**A target net spin moment per atom among crystals that contain iron**

Using PBE in VASP, we calculate the net spin moment per atom of 10 crystals that contain iron one at a time until one reaches 0.759 μB, within 0.060 μB. Each candidate has already had its volume per atom calculated, and these earlier results are summarised below.

| candidate | volume per atom (Å³) |
|---|---|
| La2MnFeSn2 (P-4m2) | 25.6 |
| Fe5Co3Pt2 (P4/mmm) | 12.5 |
| Nb4FeSi2Ge (I4/mcm) | 15.6 |
| LaMg4Fe (P-62m) | 23.3 |
| Zr2Fe4Ge5 (Ibam) | 15.0 |
| MnFe (CsCl type) | 11.1 |
| Fe3Ni7Pt2 (Pmmm) | 12.0 |
| Y10Tl3Fe (P6_3/mmc) | 28.6 |
| Fe4Ni3 (R-3m) | 11.4 |
| Sr3Fe2CoO6 (P4/mmm) | 13.5 |

Since earlier results for crystals that contain iron show that a larger volume per atom mostly comes with a smaller net spin moment per atom, we choose the next candidate with this in mind.

Nb4FeSi2Ge is calculated first, and its net spin moment per atom is 0.279 μB. The result is too low, so we pick Fe4Ni3, which has a smaller volume per atom of 11.4 Å³. Its calculation gives 1.744 μB. A linear estimate based on the last two results gives a volume per atom of about 14.2 Å³, and Sr3Fe2CoO6, with 13.5 Å³, is closest among the remaining candidates. Its result is 0.714 μB. This crystal satisfies the target of 0.759 μB, which ends the search.